Which of these 8 crystals that contain beryllium has an effective electron mass of 0.110 mₑ, within 0.010 mₑ? The effective electron mass is calculated for one candidate at a time with GLLB-SC in GPAW. Before the calculations, each structure was relaxed with PBEsol.

Here is the band gap of each candidate, from earlier calculations.

| candidate | structure | band gap (eV) |
|---|---|---|
| Be2HgS3 | P3m1 | 2.24 |
| Zn2BeS3 | P3m1 | 4.60 |
| Zn2BeSeS2 | Imm2 | 4.26 |
| BeCd2HgSe4 | Pmm2 | 1.25 |
| BeF2 | P3_121 | 14.62 |
| Be3CdSeS3 | P3m1 | 3.64 |
| BeCdNCl | P3m1 | 1.61 |
| ZnBeCd4Te4Se2 | P3m1 | 1.04 |

We can use a trend seen before in crystals that contain beryllium: a larger band gap mostly comes with a larger effective electron mass. It points to the next candidate. The search opens with Be2HgS3, whose effective electron mass is 0.296 mₑ. That is too high, so next is a crystal with a smaller band gap. This is BeCd2HgSe4, at 1.25 eV, and it gives 0.112 mₑ. This crystal meets the target, and we stop.